The product of resistivity and mean free path of NbN (WC type) as a function of pressure

The question addressed is which pressure brings the product of resistivity and mean free path of NbN (WC type) to 55.7 ×10⁻¹⁶ Ω m², within 0.2 ×10⁻¹⁶ Ω m². Answers are obtained from PBEsol calculations carried out in the unnamed code. Within this study, a crystal can be evaluated at 0, 1.5, 3 and 4.5 GPa only.

The search begins at 0 GPa, where the result is 57.0 ×10⁻¹⁶ Ω m².

The first run lay at the limit of the available settings, and its value is too high. Of the settings left, 1.5 GPa is taken next. The result is 56.2 ×10⁻¹⁶ Ω m².

According to a linear estimate based on the last two runs, the target should be met at about 2.4 GPa. At 3 GPa, the nearest setting that can be used, the result is 55.4 ×10⁻¹⁶ Ω m².

The settings 1.5 GPa and 3 GPa are neighbours, and the target of 55.7 ×10⁻¹⁶ Ω m² lies between their results, but neither result is within the tolerance. The closer of the two is 3 GPa, with 55.4 ×10⁻¹⁶ Ω m². A linear interpolation between them reaches the target at about 2.4 GPa.